We seek the strain along [0001] under uniaxial stress at which Zn3CdO4 (P3m1) has a maximum zone-centre phonon frequency without LO shift of 560.32 cm⁻¹. A deviation of 0.30 cm⁻¹ is accepted. The maximum zone-centre phonon frequency without LO shift is calculated with PBEsol, using the unnamed code. The choice of setting is limited. A run can be made at 0, +1.5, +3 and +4.5 % only.

The search starts at 0 %, which gives 560.98 cm⁻¹. The value from the first run is too high. That run used the outermost setting, so nothing lies further in that direction. We therefore turn to +3 %, and obtain 555.18 cm⁻¹. Since the target falls between the values at 0 % and +3 %, the next setting is +1.5 %. It yields 559.56 cm⁻¹. Neither 0 % nor +1.5 % gives a result within the tolerance, although the target of 560.32 cm⁻¹ lies between them. No other setting lies in between. The closest result is 560.98 cm⁻¹, from 0 %. A straight line between the two points meets the target near +0.7 %.

For reference, the runs are listed below in the order in which they were made.

<table>
<tr><th>strain (%)</th><th>max. phonon at Γ, no LO shift (cm⁻¹)</th></tr>
<tr><td>0</td><td>560.98</td></tr>
<tr><td>3</td><td>555.18</td></tr>
<tr><td>1.5</td><td>559.56</td></tr>
</table>